Which of 10 crystals of three elements has a band gap of 6.09 eV, within 0.20 eV? The band gap is calculated for one candidate at a time, with HSE06 in VASP 6.6.1. Structures come from an earlier relaxation with r2SCAN. Each candidate's mean atomic mass is known in advance:

| candidate | mean atomic mass (u) |
|---|---|
| ScGaO3 (Pnma) | 33 |
| ZnCuTe2 (P3m1) | 96 |
| In2TeS4 (I4/m) | 69 |
| YNbO4 (P2/c) | 41 |
| SrCd2Sb2 (P-3m1) | 111 |
| ScAl3O6 (Cm) | 22 |
| InAlSb2 (Pmn2_1) | 96 |
| Cu2PbO2 (I4_1/amd) | 73 |
| CaTiO3 (I4/mcm) | 27 |
| HfTaIr6 (Fm-3m) | 189 |

Guide for this search: among crystals of three elements, those with a higher mean atomic mass mostly have a smaller band gap. This comes from earlier results. First: Cu2PbO2. Result: 1.71 eV. The result is below the target. ScAl3O6 has a lower mean atomic mass (22 u) and is tried next. It gives 6.22 eV. The target was 6.09 eV. This crystal meets it. No further candidates are needed.